Which biaxial strain in the (111) plane gives Mn3Ge (Cu3Au type) the maximum lasting d-shell moment we want?

The task is to find the biaxial strain in the (111) plane at which Mn3Ge (Cu3Au type) has a maximum lasting d-shell moment of 2.776 μB, within 0.010 μB. I use PBEsol+DMFT in w2dynamics for the calculations. All calculations start from structures relaxed with another method, r2SCAN. The DMFT results are for the paramagnetic state at 600 K. Runs are available at -0.8, 0, +0.8 and +1.6 % and at no other setting.

I start at 0 % and get 2.844 μB. Since the result is too high and one run shows no direction, I add a run at +1.6 %. It gives 2.995 μB. I fit a straight line to the last two runs and read off about -0.72 %. The run at -0.8 %, the nearest available setting, gives 2.770 μB. Close enough: the search finishes here, after three runs in total.